Which of 8 crystals that contain scandium gives a band gap of 0.419 eV? We accept results within 0.100 eV. Calculations use G0W0@PBEsol in VASP, one candidate at a time. We did not relax the structures again here. They had already been relaxed with LDA.

Known values of mean atomic mass for the candidates:

```
candidate,mean atomic mass (u)
Sc3InN4 (Cmmm),38.21
ScTaO4 (P-4m2),48.32
ScPdSb (half-Heusler),91.05
Sc3BN4 (P3m1),25.21
Sc3InN4 (Pmmm),38.21
ScPtSb (half-Heusler),120.60
CuScO2 (P6_3/mmc),35.12
ScNiSb (half-Heusler),75.14
```

For crystals that contain scandium, earlier results link mean atomic mass and band gap. As the mean atomic mass rises, the band gap usually falls. The choice follows that link. Candidate 1 is Sc3InN4 (Cmmm). It gives 1.727 eV. This is too high. So we pick a crystal with a higher mean atomic mass: ScNiSb, at 75.14 u. It gives 0.634 eV. A linear estimate from the last two points suggests a mean atomic mass near 82.40 u. The closest remaining crystal is ScPdSb, at 91.05 u. The result is 0.460 eV. The target is met by ScPdSb, which gives 0.460 eV, after three runs.